**Finding the biaxial strain in the (0001) plane that sets the minimum direct gap of B2SbAs (P3m1)**

This search finds the biaxial strain in the (0001) plane for which the minimum direct gap of B2SbAs (P3m1) equals 1.21 eV within 0.02 eV. Calculations: PBEsol, VASP. We can only run the calculations at -2.4, -1.6, -0.8 and 0 %.

First run: 0 %, giving 1.04 eV. After a first run at the end of the range that came out too low, only one direction is left. -1.6 % gives 1.36 eV. A straight line through the last two runs reaches the target near -0.85 %. The closest available setting is -0.8 %, which gives 1.20 eV. This is within the tolerance, so the search ends.

Below is the full list of runs, in the order they were made.

| strain (%) | minimum direct gap (eV) |
|---|---|
| 0 | 1.04 |
| -1.6 | 1.36 |
| -0.8 | 1.20 |